**Which of the crystals that contain titanium meets a target minimum direct gap**

Among 11 crystals that contain titanium, one with a minimum direct gap of 2.7 eV within 0.1 eV is the goal. We compute the minimum direct gap candidate by candidate with rev-vdW-DF2 in CP2K 2026.2. For each candidate, earlier calculations already provide the mean nearest-neighbour distance. The following table summarises these values.

```json
[
  {"candidate": "SrTiO3", "structure": "R3m", "mean nearest-neighbour distance (Å)": 2.07},
  {"candidate": "TiO2", "structure": "rutile", "mean nearest-neighbour distance (Å)": 1.96},
  {"candidate": "Ti2Sn3S10", "structure": "C2/m", "mean nearest-neighbour distance (Å)": 2.50},
  {"candidate": "HfTiO4", "structure": "P-42_1m", "mean nearest-neighbour distance (Å)": 1.98},
  {"candidate": "TiSi2O6", "structure": "C222", "mean nearest-neighbour distance (Å)": 1.65},
  {"candidate": "TiPtS4", "structure": "P2/m", "mean nearest-neighbour distance (Å)": 2.42},
  {"candidate": "Ba2ZrTiO6", "structure": "P4/mmm", "mean nearest-neighbour distance (Å)": 2.20},
  {"candidate": "BaTiO3", "structure": "P4mm", "mean nearest-neighbour distance (Å)": 2.10},
  {"candidate": "TiO2", "structure": "Pbcn", "mean nearest-neighbour distance (Å)": 1.88},
  {"candidate": "BaTiO3", "structure": "Amm2", "mean nearest-neighbour distance (Å)": 2.08},
  {"candidate": "TiC", "structure": "zinc blende", "mean nearest-neighbour distance (Å)": 2.04}
]
```

For crystals that contain titanium, earlier results link a larger mean nearest-neighbour distance to a smaller minimum direct gap in most cases, and the search relies on this link.

First in line is SrTiO3, with a calculated minimum direct gap of 2.5 eV. Too low, so we pick a crystal with a smaller mean nearest-neighbour distance. The choice is HfTiO4, at 1.98 Å, which gives 2.3 eV. For HfTiO4, the value moves the wrong way despite its mean nearest-neighbour distance, which shows the limits of the rule of thumb. The search continues. To raise the result, the next candidate is TiO2 (Pbcn), whose mean nearest-neighbour distance of 1.88 Å is smaller. It gives 2.6 eV. The search therefore ends with this crystal, after three runs.